The task is to find the strain along [100] under uniaxial stress at which the density of Sr2TiNbO6 (I4/m) reaches 5.423 g/cm³, within 0.005 g/cm³. We answer it with r2SCAN calculations in VASP. Calculations are available only at -2, -1, 0, +1 and +2 %, so the answer has to be chosen from among these settings.

The first run, at −1 %, gives 5.476 g/cm³.

The result up to now is too high. It is known that stretching a crystal usually lowers its density, so the setting should be changed in that sense, and we therefore try +1 %, obtaining 5.422 g/cm³.

That is close enough to the target, and the search is complete after two runs.

By interpolation between the runs, the exact target of 5.423 g/cm³ corresponds to about +0.96 %.